Finding the strain along [010] under uniaxial stress that gives Al8Sb4As3P (C2) a chosen mean nearest-neighbour distance

We want to know the strain along [010] under uniaxial stress at which Al8Sb4As3P (C2) has a mean nearest-neighbour distance of 2.4908 Å, to within 0.0005 Å. The runs below were done with r2SCAN in VASP. Results can be looked up for the settings -1.5, -0.75, 0, +0.75 and +1.5 %, but not for any intermediate setting.

Starting at 0 %, we obtain 2.4950 Å. Given that the value is too high and that stretching a crystal usually moves its atoms apart, the appropriate next setting is -1.5 %. It yields 2.4905 Å. This is within the tolerance, so the search stops here. For an exact value of 2.4908 Å, interpolation between the runs gives about -1.400 %.